Which of 10 crystals of space group Cmcm has a formation energy of −2.85 eV/atom, to within 0.10 eV/atom? To answer this, the formation energy is calculated candidate by candidate with PBE, using SIESTA. The table below gives, for each candidate, the volume per atom obtained in earlier calculations.

| candidate | volume per atom (Å³) |
|---|---|
| LaPt | 25.38 |
| ScRe2SiC | 15.15 |
| ScZr3N | 19.38 |
| SrPd | 27.62 |
| InCd2O | 19.50 |
| CuAgAu2Sn2 | 20.06 |
| La3ReO8 | 14.40 |
| TaPO4 | 11.15 |
| SrLi2TaNbO7 | 12.18 |
| K2CuSb | 32.85 |

For crystals of space group Cmcm, earlier results indicate that a larger volume per atom mostly comes with a higher formation energy, so the next candidate is picked accordingly.

1. We begin with LaPt, and the calculation gives −1.14 eV/atom.
2. Because the last result is too high, we move to La3ReO8, whose volume per atom of 14.40 Å³ is smaller. The calculation yields −2.88 eV/atom.

Since the value falls inside the tolerance, the search ends here with this crystal as the one sought.